### Search among crystals of space group Fm-3m for a target effective hole mass

Which of 12 crystals of space group Fm-3m has an effective hole mass of 0.99 mₑ, within 0.06 mₑ? The effective hole mass is calculated with PBEsol in VASP 6.6.1, one candidate at a time.

Each candidate's band gap, known from earlier calculations, is given in the following table.

```
candidate,band gap (eV)
Cs2AgBiCl6,1.59
In2SiF6,3.65
Cs2PtCl6,1.96
LaYSc2O6,2.46
Sr2MoPbO6,0.33
Na2LuAgI6,1.93
Rb2AgBiCl6,1.57
K2LuCuI6,1.34
Ca2SiGeO6,2.10
Cs2RbAsBr6,2.85
RbK2BiCl6,3.78
K2AgBiCl6,1.56
```

Guiding the choice here is a trend from earlier results for crystals of space group Fm-3m, in which a larger band gap mostly comes with a larger effective hole mass.

For the first candidate, Rb2AgBiCl6, the result is 0.38 mₑ.

Too low. Next comes LaYSc2O6, whose band gap is larger at 2.46 eV, and it gives 0.69 mₑ.

From a linear estimate through the last two results, the target lies near a band gap of 3.32 eV. The closest remaining candidate is In2SiF6, at 3.65 eV, giving 1.81 mₑ.

Using a straight line through the last two results, the target band gap is about 2.78 eV. Among the remaining candidates Cs2RbAsBr6 is closest, at 2.85 eV, and yields 0.98 mₑ.

The search is complete, since this crystal's result is within the tolerance.